Pressure as a control parameter for the band gap of AlB2N3 (Cm)

The aim was to identify the pressure at which AlB2N3 (Cm) has a band gap of 4.171 eV, within 0.010 eV. To this end, HSE06@PBE calculations were carried out with GPAW 26.7.0. Prior to these calculations, all structures were relaxed at the rev-vdW-DF2 level. The search is limited to the values 0, 3, 6 and 12 GPa, at which calculations can be performed.

The first calculation, performed at 3 GPa, yielded 4.340 eV. A second run at 0 GPa was made to determine the direction, since the first value was too high. It yielded 4.399 eV.

The target is reached at about 11.6 GPa according to a straight line through the last two results. At 12 GPa, the closest available setting, 4.170 eV was found. This result agrees with the target within the tolerance, so that no further runs were required.

For reference, the runs discussed above are tabulated below in the order in which they were made.

| pressure (GPa) | band gap (eV) |
|---|---|
| 3 | 4.340 |
| 0 | 4.399 |
| 12 | 4.170 |